Among 10 crystals that contain platinum, I searched for one with a Debye temperature of 156 K, within 6 K. The calculations used EAM in LAMMPS, one candidate per run. Here is the mean nearest-neighbour distance of each candidate, taken from earlier calculations.

\begin{tabular}{lrr}
\hline
candidate & structure & mean nearest-neighbour distance (Å) \\
\hline
Co2Cu2Pt & R3m & 2.537 \\
TaPt4 & I4/m & 2.776 \\
Fe2Ni2Pd3Pt & Amm2 & 2.603 \\
CoNi2Pt & C2/m & 2.505 \\
Fe5Ni4Pt3 & Pm & 2.527 \\
Ni2CuPt12 & I4/m & 2.681 \\
FeCoNiPt & P4mm & 2.487 \\
Fe3Pd2Pt & P4/mmm & 2.628 \\
ZrAu7Pt & Imm2 & 2.870 \\
Fe3CoNi4Pt4 & Pmm2 & 2.536 \\
\hline
\end{tabular}

The choice was guided by earlier results for crystals that contain platinum. In those, a larger mean nearest-neighbour distance mostly came with a lower Debye temperature.

The first candidate is Fe3Pd2Pt. Its Debye temperature comes out as 307 K. The value is too high. Next came ZrAu7Pt, with a larger mean nearest-neighbour distance of 2.870 Å. That gives 140 K. That is too low. So the next candidate has a smaller mean nearest-neighbour distance: TaPt4, at 2.776 Å. It gives 155 K. That matches the target of 156 K. The search ends with this crystal, after three runs.